**Crystals of space group Imm2: screening by minimum direct gap**

Among 13 crystals of space group Imm2, one with a minimum direct gap of 0.969 eV within 0.100 eV is sought. PBEsol calculations in SIESTA 5.4.2 treat one candidate at a time. The geometries were relaxed with PBE prior to these calculations.

The mean atomic mass is already known for each candidate:

| candidate | mean atomic mass (u) |
|---|---|
| Zr3Ge3N8 | 43 |
| In5AsP4 | 77 |
| LaYAl2O6 | 38 |
| BaCaZr2O6 | 46 |
| YAlGaN3 | 38 |
| YScInN3 | 48 |
| NaLaZr2O6 | 44 |
| Ga2In3As2P3 | 73 |
| ZnCd4Te5 | 115 |
| Al5SbAs3P | 51 |
| KLaHf2O6 | 63 |
| Al2Ga3SbAs4 | 68 |
| YAlInN3 | 45 |

In earlier results for crystals of space group Imm2, those whose mean atomic mass is higher mostly have a smaller minimum direct gap. The selection follows this rule, restricted to crystals of space group Imm2.

BaCaZr2O6 comes first and gives 3.605 eV. This is too high, so a crystal with a higher mean atomic mass is next: Ga2In3As2P3, with 73 u. It gives 0.174 eV. A linear estimate through the last two points gives a mean atomic mass of about 67 u, so Al2Ga3SbAs4, at 68 u, is next. It yields 0.402 eV. A straight line through the last two results puts the target at a mean atomic mass of about 56 u. Al5SbAs3P comes nearest among those left (51 u) and gives 1.064 eV. This crystal is the one that was looked for. No further candidates are checked.